Our task is to find, among 11 crystals that contain lanthanum, a crystal with an elastic constant C13 of 95.76 GPa, within 4.00 GPa. Each candidate gets its own SevenNet-0 calculation in SevenNet 0.13.0. Here is the volume per atom for each candidate, taken from earlier calculations.

<table>
<tr><th>candidate</th><th>structure</th><th>volume per atom (Å³)</th></tr>
<tr><td>La2PN</td><td>P4/nmm</td><td>23.81</td></tr>
<tr><td>La3Si2N3O4</td><td>I-4m2</td><td>12.03</td></tr>
<tr><td>La2Co3AuSi4</td><td>P-4m2</td><td>16.94</td></tr>
<tr><td>LaYO3</td><td>P3m1</td><td>15.30</td></tr>
<tr><td>LiLaSb2</td><td>P4/nmm</td><td>26.67</td></tr>
<tr><td>LaLuRh6B4</td><td>P6/mmm</td><td>13.54</td></tr>
<tr><td>KLaZr2O6</td><td>P4/mmm</td><td>14.59</td></tr>
<tr><td>Li3LaSbP</td><td>P3m1</td><td>20.65</td></tr>
<tr><td>LaLuYAlO6</td><td>R3</td><td>13.59</td></tr>
<tr><td>LaZnGa</td><td>P-6m2</td><td>23.46</td></tr>
<tr><td>LaLuGa2O6</td><td>P4/mmm</td><td>11.49</td></tr>
</table>

If we look at earlier results for crystals that contain lanthanum, a larger volume per atom mostly comes with a lower elastic constant C13. We choose the next candidate with that in mind. First up is LaLuGa2O6. It comes out at 124.94 GPa. That lands too high. We choose LaYO3, which has a larger volume per atom of 15.30 Å³, and get 79.68 GPa. The linear estimate from our last two results points to a volume per atom of about 13.95 Å³. We take LaLuYAlO6, nearest at 13.59 Å³, and get 94.08 GPa. This crystal fits 95.76 GPa, and the search ends here after three runs.